Picking out a crystal of wanted change in volume per atom from point defects in crystals that contain phosphorus

Target: a change in volume per atom of 1.70 %, within 0.20 %, from a pool of 15 point defects in crystals that contain phosphorus. Each run covers one candidate, using r2SCAN in the unnamed plane-wave code. Earlier calculations give the distance to the site's neighbours of each candidate, listed below.

<table>
<tr><th>candidate</th><th>crystal structure</th><th>defect</th><th>mean distance to neighbours (Å)</th></tr>
<tr><td>Al4Ga2As3P3</td><td>P3m1</td><td>Si-doped, cell of 48 atoms</td><td>2.3407</td></tr>
<tr><td>Cu2PS4</td><td>I-42m</td><td>Se-doped, cell of 56 atoms</td><td>2.2427</td></tr>
<tr><td>AlGa3P4</td><td>P-4m2</td><td>C-doped, cell of 32 atoms</td><td>2.0299</td></tr>
<tr><td>Ca3Au3Sb2P</td><td>P-6</td><td>16.7% S</td><td>3.0888</td></tr>
<tr><td>CdSiP2</td><td>I-42d</td><td>6.25% B</td><td>2.0265</td></tr>
<tr><td>AuPS4</td><td>I-4</td><td>Hg-doped, cell of 24 atoms</td><td>2.5654</td></tr>
<tr><td>AlGaPN</td><td>Pmn2_1</td><td>25% Mn</td><td>1.9847</td></tr>
<tr><td>TaNbP2</td><td>Cm</td><td>16.7% Ge</td><td>2.6193</td></tr>
<tr><td>LiFeP</td><td>P4/nmm</td><td>Co-doped, cell of 24 atoms</td><td>2.1998</td></tr>
<tr><td>Ga3In4AsP6</td><td>Cm</td><td>C-doped, cell of 28 atoms</td><td>2.1366</td></tr>
<tr><td>Na4HgP2</td><td>R-3m</td><td>Ge-doped, cell of 28 atoms</td><td>2.4834</td></tr>
<tr><td>B2PN</td><td>P3m1</td><td>Ge-doped, cell of 36 atoms</td><td>1.9616</td></tr>
<tr><td>Ga3InP4</td><td>Amm2</td><td>Ge-doped, cell of 32 atoms</td><td>2.4589</td></tr>
<tr><td>Ga6Sb2AsP3</td><td>C2</td><td>Cd-doped, cell of 36 atoms</td><td>2.6216</td></tr>
<tr><td>MoP</td><td>WC type</td><td>Zr-doped, cell of 36 atoms</td><td>2.5360</td></tr>
</table>

For point defects in crystals that contain phosphorus, earlier results mostly pair a larger distance to the site's neighbours with a larger change in volume per atom. Candidates are picked with this in mind. Starting from Co-doped LiFeP, the calculated change in volume per atom is -0.28 %. Below target, so we choose a larger distance to the site's neighbours. Hg-doped AuPS4 (2.5654 Å) gives 3.00 %. A straight line through the last two results puts the target at a distance to the site's neighbours of about 2.4205 Å. Of the candidates left, Ge-doped Ga3InP4 comes nearest with 2.4589 Å, and it gives 0.74 %. A linear estimate based on the last two results gives a distance to the site's neighbours of about 2.5041 Å. Of the remaining crystals, Ge-doped Na4HgP2 is closest at 2.4834 Å, and its result is 1.51 %. This crystal is the one sought, so the search ends after four runs.